Which of 12 crystals of three elements has a maximum zone-centre phonon frequency without LO shift of 343.14 cm⁻¹, within 30.00 cm⁻¹? We calculate the maximum zone-centre phonon frequency without LO shift with PBEsol in Quantum ESPRESSO, one candidate after another. Earlier calculations give the mean nearest-neighbour distance of each candidate, as the following table lists.

```json
[
  {"candidate": "Mg3Te2S", "structure": "P3m1", "mean nearest-neighbour distance (Å)": 2.61},
  {"candidate": "K2PtI6", "structure": "P4/mnc", "mean nearest-neighbour distance (Å)": 2.88},
  {"candidate": "ZnPbP2", "structure": "P-4m2", "mean nearest-neighbour distance (Å)": 2.43},
  {"candidate": "HfGeO4", "structure": "Cmmm", "mean nearest-neighbour distance (Å)": 1.94},
  {"candidate": "TaPtRu2", "structure": "Heusler", "mean nearest-neighbour distance (Å)": 2.68},
  {"candidate": "Cs2SnF6", "structure": "Fm-3m", "mean nearest-neighbour distance (Å)": 2.26},
  {"candidate": "MgNi2O3", "structure": "P-3m1", "mean nearest-neighbour distance (Å)": 2.08},
  {"candidate": "MgTa2O6", "structure": "P4_2/mnm", "mean nearest-neighbour distance (Å)": 1.98},
  {"candidate": "Al3InN4", "structure": "Pm-3m", "mean nearest-neighbour distance (Å)": 2.13},
  {"candidate": "CsAgO", "structure": "Cmcm", "mean nearest-neighbour distance (Å)": 2.34},
  {"candidate": "CaLiP", "structure": "P-62m", "mean nearest-neighbour distance (Å)": 2.74},
  {"candidate": "Cd2TeSe", "structure": "P-4m2", "mean nearest-neighbour distance (Å)": 2.70}
]
```

Among crystals of three elements, a larger mean nearest-neighbour distance mostly goes with a lower maximum zone-centre phonon frequency without LO shift, according to earlier results. The search uses this to pick the next candidate.

The first candidate is Cs2SnF6, and its maximum zone-centre phonon frequency without LO shift comes out as 538.61 cm⁻¹. The result is too high. A larger mean nearest-neighbour distance points to Mg3Te2S, with 2.61 Å, and the calculation gives 353.91 cm⁻¹. With this value within the tolerance, the search has found its crystal after two runs.